To find a crystal among 13 films with (100) faces with an ionisation energy of 5.2 eV to within 0.2 eV, sequential r2SCAN calculations were carried out in the unnamed plane-wave code.

Earlier calculations had provided the band gap for every candidate, as summarised in the following table.

| candidate | crystal structure | film | band gap (eV) |
|---|---|---|---|
| SnO2(100) | rutile | 9.7 Å | 2.2 |
| BaCdPF(100) | P4/nmm | 8.7 Å | 1.4 |
| MgSb2O6(100) | P4_2/mnm | 7.0 Å | 2.4 |
| ZnCd2S3(100) | C2 | 18.0 Å | 2.0 |
| Al2In2S5O(100) | C2 | 4.5 Å | 1.1 |
| GeO2(100) | rutile | 11.1 Å | 2.9 |
| FeAsSe(100) | P2_1/c | 10.7 Å | 0.3 |
| MgGa2SiN4(100) | I-42m | 11.4 Å | 0.5 |
| ZnP2(100) | Pna2_1 | 18.4 Å | 1.6 |
| ThSeO(100) | P4/nmm | 4.0 Å | 3.2 |
| TiWO5(100) | Pmn2_1 | 9.4 Å | 1.5 |
| MgCdHg3S5(100) | Imm2 | 6.2 Å | 1.2 |
| BaZn2P2(100) | I4/mmm | 7.9 Å | 0.6 |

For films with (100) faces, earlier results indicated that the ionisation energy was mostly higher when the band gap was larger. The choice of candidates followed this trend.

We began with ZnCd2S3(100), which gave 6.3 eV.

Since the value exceeded the target, the next candidate was chosen with a smaller band gap. The calculation for BaCdPF(100) (1.4 eV) yielded 3.7 eV.

A linear estimate based on the last two results gave a band gap of about 1.7 eV. The candidate ZnP2(100), with 1.6 eV, was closest and resulted in 5.2 eV.

This crystal was therefore identified as the one sought, and the search ended after three runs.